### Search for a target minimum direct gap among crystals of space group P2/m

I go through 9 crystals of space group P2/m one by one, calculating the minimum direct gap with HSE06@PBE in GPAW 26.7.0, until one is within 0.2 eV of 4.1 eV. The geometries come from an earlier relaxation with PBEsol.

The mean atomic mass is already known for every candidate:

```
candidate   mean atomic mass (u)
NaLaMg4Sb4                    75
BaSrSb4O12                    50
NaMgHI2                       60
NaLaCd4P4                     74
Pb6Te5Se                     163
NaMgHCl2                      24
Mg4ZnCdO6                     31
NaMgHBr2                      42
MgInS2I                       66
```

In earlier results for crystals of space group P2/m, mean atomic masses and minimum direct gaps mostly move in opposite directions, a higher mean atomic mass with a smaller minimum direct gap. That guides which candidate I try. I start with MgInS2I: 2.2 eV. Too low, so next a crystal with a lower mean atomic mass: Mg4ZnCdO6, at 31 u. It gives 4.2 eV. It matches 4.1 eV within the tolerance, so this is the crystal I wanted.